This section looks among 10 crystals of space group P4mm for one whose transverse speed of sound lies within 0.050 km/s of 2.397 km/s. Each candidate was calculated in turn with r2SCAN in the unnamed code.

The search draws on the known mean atomic mass of each candidate, given in this table.

```
candidate  mean atomic mass (u)
Al3CoNiPt                 65.61
TaAlCoRu                  91.98
HfTiPb2O6                 73.68
TiMoGe2                   72.27
TiAlIrRu                  92.03
ZrTi2TaN4                 52.99
TiTaAlRh                  89.68
TiAlRhRu                  69.71
TaAlCoNi                  81.39
Cu2PtRh                  106.27
```

The choice was guided by earlier results for crystals of space group P4mm, in which a higher mean atomic mass mostly came with a lower transverse speed of sound. I began with TaAlCoRu, which gave 3.032 km/s. As the result was above the target, the next candidate needed a higher mean atomic mass. Cu2PtRh, with 106.27 u, gave 2.388 km/s. This crystal is the one that was sought, and the search ended after two runs.